Question: which of the 9 crystals of four elements reaches a density of states near the Fermi level of 0.459 states/eV per atom, within 0.020 states/eV per atom? It is answered by calculating one candidate at a time with BLYP in VASP 6.6.1. The crystal structures were relaxed beforehand with another method, r2SCAN.

The mean atomic mass of each candidate is already known:

| candidate | structure | mean atomic mass (u) |
|---|---|---|
| Nb2V2CN3 | P4mm | 42.7 |
| Al3CoNiCu | Amm2 | 43.7 |
| Al3NiCuRh | Amm2 | 51.0 |
| Al3NiCuPt | Amm2 | 66.4 |
| TiMoSiC | R3m | 46.0 |
| In4SbPN2 | Cm | 80.0 |
| Ti2Nb2CN3 | P4mm | 41.9 |
| CoNiPtSi3 | R3m | 66.2 |
| Al3NiCuRu | Amm2 | 50.7 |

Since earlier results for crystals of four elements mostly pair a higher mean atomic mass with a lower density of states near the Fermi level, this trend directs the search. Starting with Al3NiCuRh, the result is 0.352 states/eV per atom. Since the value is too low, the search moves to a lower mean atomic mass. The choice is Al3CoNiCu (43.7 u), which gives 0.466 states/eV per atom. Match found. The search is complete after two runs.